Goal: find the strain along [0001] under uniaxial stress that brings the refractive index at 193 nm of Mg4ZnHgAs4 (P3m1) to 1.746 within 0.004, using TASK calculations in VASP 6.6.1. The crystal structures were relaxed beforehand with HSE06. Runs are available only at -4.5, -3, -1.5 and 0 %.

The first run, at 0 %, gives 1.772. The first run was at the end of the setting range, and its value was too high. With only one direction left, I moved to −3 %, which gave 1.712. The straight line through the last two results meets the target at about −1.3 %. At −1.5 %, the closest setting, the result is 1.744. That is within tolerance, so I stopped there.